**Control of minimum direct gap in TiSi2GeO8 (Immm) by biaxial strain in the (100) plane**

For TiSi2GeO8 (Immm), we seek the biaxial strain in the (100) plane that yields a minimum direct gap of 1.669 eV to within 0.008 eV, by means of PBEsol calculations in Quantum ESPRESSO. The settings considered here are limited to -2, -1, 0, +1 and +2 %.

The first calculation, at 0 %, gives 1.619 eV. As the result lies below the target and the direction of change is not yet known, a second calculation is carried out at −2 %. It gives 1.578 eV. From a linear estimate through the last two points, the target should lie at roughly +2.4 %. At +2 %, the closest available setting, we obtain 1.693 eV. The last two runs, joined by a straight line, indicate a setting of about +1.2 %. The nearest available choice is +1 %, returning 1.651 eV. No admissible setting is found: +1 % and +2 % are neighbouring settings whose results bracket 1.669 eV, but neither lies within the tolerance. The nearest result, 1.651 eV, is obtained with +1 %, and a straight line between the two results reaches the target at about +1.4 %.